### Finding the strain along [001] under uniaxial stress at which C (diamond) reaches a target band gap

The target for C (diamond) is a band gap of 4.088 eV, within 0.040 eV. The setting to find is the strain along [001] under uniaxial stress, and r2SCAN calculations in VASP 6.6.1 are used for it. Only a fixed set of settings can be run here: 0, +1.5, +3 and +4.5 %.

The search begins at 0 %, with a result of 4.331 eV. Too high on the first run, at the edge of the range. Only one direction is left to search. With +3 %, the result is 3.848 eV. Going by a straight line through the last two results, the target should be near +1.5 %. At +1.5 %, the nearest setting, we get 4.084 eV. This meets the target, and we stop.